In this protocol the strain along [0001] under uniaxial stress is varied until the minimum direct gap of AlSb (wurtzite), calculated with r2SCAN in VASP, matches 1.32 eV within 0.01 eV. Runs are available at -2.25, -1.5, -0.75 and 0 % and at no other setting.

At 0 %, the starting point of the search, the result is 1.38 eV. The extreme setting used in the first run produced a value that was too high, which leaves only one side of the range open. The run with -1.5 % follows and gives 1.26 eV. Fitting a straight line to the last two results suggests a setting of about -0.75 %. The run at -0.75 %, which is closest to this estimate, gives 1.32 eV. This lies within the tolerance around the target of 1.32 eV, so the search ends here after three runs.

All calculations made in the course of this search appear in the table below, in the order in which they were run.

```
strain (%),minimum direct gap (eV)
0,1.38
-1.5,1.26
-0.75,1.32
```